**Which of the mercury-doped crystals has the wanted substitution energy**

Task: among 10 mercury-doped crystals, find one with a substitution energy of 2.5 eV, within 0.3 eV. The substitution energy is calculated one candidate at a time with PBE in the unnamed plane-wave code.

The distance to the site's neighbours of every candidate is known from earlier calculations and listed below.

```
candidate   crystal structure                             defect  mean distance to neighbours (Å)
Ag3Br2Cl                P-3m1         Hg-doped, cell of 24 atoms                            3.028
Al3In2CuO8                 Cm         Hg-doped, cell of 28 atoms                            2.367
ScGaO3                     Cm         Hg-doped, cell of 30 atoms                            2.359
AlB2P3                 Cmc2_1         Hg-doped, cell of 72 atoms                            2.472
AlGaCu2O4               P-3m1         Hg-doped, cell of 32 atoms                            2.182
Ca2In2O5                 Ima2         Hg-doped, cell of 36 atoms                            2.301
Ga3InSe4                    –  Hg-doped, sheet, cell of 32 atoms                            2.664
AlGaIn2P4                P3m1         Hg-doped, cell of 32 atoms                            2.556
Al2GaInO6                  Cm         Hg-doped, cell of 30 atoms                            2.311
AlGa2N3                P6_3mc         Hg-doped, cell of 36 atoms                            2.233
```

The choice rests on earlier results for mercury-doped crystals. There, the substitution energy is mostly lower where the distance to the site's neighbours is larger.

The first candidate is Hg-doped AlGaIn2P4. Its substitution energy comes out as 2.1 eV.

Below target, so Hg-doped AlB2P3 is chosen for its smaller distance to the site's neighbours of 2.472 Å. It yields 2.5 eV.

With this result, the crystal sought is identified.